The pressure at which the lattice parameter a of AlInO3 (C2/m) equals 12.8379 Å within 0.0200 Å is sought. Calculations are carried out with SevenNet-l3i5+D3(BJ) in SevenNet. The available settings are limited to 0, 2, 4 and 6 GPa, and no runs are possible at other values.

A first calculation at 2 GPa yields 12.7992 Å. So far the result is too low. It is known that pressure usually shortens the lattice parameters. The search is therefore moved to 0 GPa, and 12.8828 Å is obtained. The search is closed without a setting that meets the tolerance. For 0 GPa and 2 GPa, neighbouring settings, the results enclose the target of 12.8379 Å, but both miss it by more than allowed. 2 GPa gives the closer result, 12.7992 Å. From a linear fit through the two results, about 1.1 GPa is estimated for the target.